Which of these 11 crystals that contain titanium has a longitudinal speed of sound of 6.1 km/s, within 0.2 km/s? I calculate the longitudinal speed of sound one candidate at a time, with PBEsol in VASP.

The mean atomic mass is known in advance for all candidates:

| candidate | structure | mean atomic mass (u) |
|---|---|---|
| TiPbBi2O6 | R3 | 76.9 |
| Sr2TiPbO6 | Fm-3m | 52.6 |
| TiFe2Sn | Heusler | 69.6 |
| Ti3AlRu2 | P4/mmm | 62.1 |
| Hf2TiC3 | P-3m1 | 73.5 |
| TiSiN2 | R-3m | 26.0 |
| MgTi2O4 | spinel | 26.3 |
| TiSiO4 | Cmmm | 23.3 |
| Ti2AlCu | P4/mmm | 46.6 |
| TiN | NiAs type | 30.9 |
| HfTiAsC | P4/mmm | 78.3 |

Earlier results for crystals that contain titanium show that those with a higher mean atomic mass mostly have a lower longitudinal speed of sound. I use this to choose candidates. Starting with MgTi2O4: 8.0 km/s. That is above the target. Next is Ti2AlCu, with a higher mean atomic mass of 46.6 u. Result: 6.4 km/s. Linear estimate: the target lies near a mean atomic mass of 50.4 u. The closest remaining candidate is Sr2TiPbO6 (52.6 u), which gives 6.2 km/s. This crystal fits, which ends the search.